The question is which of 9 crystals that contain cobalt reaches a quasiparticle mass enhancement of 1.229, within 0.020. I compute the candidates one by one with PBEsol+DMFT in w2dynamics 1.1.5 on the bands of Quantum ESPRESSO 7.5. Before these calculations, the structures were relaxed with r2SCAN. DMFT describes the paramagnet at 600 K. For each candidate, the maximum instantaneous d-shell moment is available from earlier calculations:

| candidate | structure | max. instantaneous moment of a d shell (μB) |
|---|---|---|
| AlGa2Co2 | P-3m1 | 1.359 |
| Al4CoNi | P4/mmm | 1.314 |
| NbCo2Ag | Heusler | 1.750 |
| CoNi3 | I4/mmm | 1.784 |
| CoGe2 | I4/mmm | 1.402 |
| AlCo2Si2 | P-3m1 | 1.284 |
| Al3CoNi2 | P-3m1 | 1.333 |
| Co3PtSi4 | R3 | 1.321 |
| CoAuSn | I4/mmm | 1.475 |

Among crystals that contain cobalt, those with a larger maximum instantaneous d-shell moment have mostly shown a larger quasiparticle mass enhancement in earlier results. I relied on this when selecting candidates.

Starting with AlGa2Co2, I obtain a quasiparticle mass enhancement of 1.402. Too high, so next comes AlCo2Si2 with a smaller maximum instantaneous d-shell moment of 1.284 μB, giving 1.184. The last two results, joined by a straight line, suggest a maximum instantaneous d-shell moment of about 1.299 μB. I take Al4CoNi (1.314 μB) as the nearest candidate left and get 1.200. To bring the value up, I pick Co3PtSi4, with a larger maximum instantaneous d-shell moment (1.321 μB), and get 1.222. With this result, the search is complete. This is the crystal I was after.